This entry seeks the biaxial strain in the (110) plane at which TiCo2Sn (Heusler) has a density of 8.566 g/cm³. A deviation of 0.020 g/cm³ is accepted. The runs use PBEsol in VASP. The permitted settings are -1.5, 0, +1.5 and +3 %. Runs at other settings are not possible.

A first calculation at 0 % yields 8.731 g/cm³.

The result up to now is too high. The relevant fact is that stretching a crystal usually lowers its density. This points toward +3 %. At +3 % the value is 8.428 g/cm³.

Drawing a straight line through the last two results gives about +1.6 %. The closest setting available is +1.5 %. It yields 8.576 g/cm³.

The result matches the target of 8.566 g/cm³ within the tolerance. The search stops after three runs.